Calculations with PBE in VASP are used to find the pressure at which the density of HfAl2SnO6 (P4/mmm) is 7.343 g/cm³, within 0.010 g/cm³. The set of settings at which runs are possible is limited to 0, 2, 4 and 6 GPa.

The search begins at 0 GPa, where the value is 7.227 g/cm³. The current value is too low. It is known that pressure raises the density. The search therefore moves to 2 GPa, which yields 7.300 g/cm³.

A linear estimate from the last two runs gives about 3.2 GPa. Since 4 GPa is the nearest available setting, it is used next, yielding 7.371 g/cm³. Neither 2 GPa nor 4 GPa gives a result within the tolerance, although they are neighbouring settings and the target, 7.343 g/cm³, lies between their results. The closest result is 7.371 g/cm³, for 4 GPa. A linear estimate places the target at about 3.2 GPa.